Among 11 films that contain phosphorus, one with a work function of 5.201 eV, within 0.060 eV, is wanted. Calculations with r2SCAN in VASP 6.6.1 treat one candidate at a time.

Previous calculations supply the mean nearest-neighbour distance for all candidates. They are listed below.

```
candidate,crystal structure,film,mean nearest-neighbour distance (Å)
NiP2(001),C2/c,14.5 Å,2.1799
Na3P(10-10),P6_3/mmc,17.1 Å,2.7768
MoP2(010),Cmc2_1,22.3 Å,2.2640
TaNbAsP(010),Imm2,8.5 Å,2.5204
ZrCuSiP(100),P4/nmm,7.1 Å,2.4180
Nb2PC(11-20),P6_3/mmc,4.9 Å,2.2379
NbP(11-20),WC type,4.9 Å,2.5002
SrPd2BiP(110),I4mm,4.4 Å,2.5291
CoP(100),Pnma,7.5 Å,2.1767
PdP2(100),C2/c,8.8 Å,2.2344
Ta2NbP3(10-10),P-62m,4.9 Å,2.5046
```

Among films that contain phosphorus, a larger mean nearest-neighbour distance has in earlier results mostly gone together with a smaller work function. The search draws on this tendency. The first candidate is Ta2NbP3(10-10). Its work function comes out as 4.398 eV. This is too low, so a crystal with a smaller mean nearest-neighbour distance comes next. It is MoP2(010), with a mean nearest-neighbour distance of 2.2640 Å, and it gives 4.868 eV. Too low a result points to a crystal with a smaller mean nearest-neighbour distance. The choice is CoP(100), with 2.1767 Å. It yields 5.191 eV. This meets the target of 5.201 eV within the tolerance. The crystal sought has been found after three runs.